Target for ZnAlAsSe (R3m): mean nearest-neighbour distance of 2.500 Å, tolerance 0.007 Å. The setting varied is share of As replaced by Sb. Calculations use vdW-DF3-opt2 in Quantum ESPRESSO. The grid of settings is fixed at 0, 33.3, 66.7 and 100 %, so every run has to use one of these.

Run 1: 100 %, result 2.518 Å.

Too high on the first run, which already used an extreme setting. The search can only continue on the opposite side. 66.7 % gives 2.485 Å.

The search ends without a match. The target of 2.500 Å falls between the results for 66.7 % and 100 %, two neighbouring settings, and both miss the tolerance. 66.7 % comes closest, with 2.485 Å. Linear interpolation puts the target near 82 %.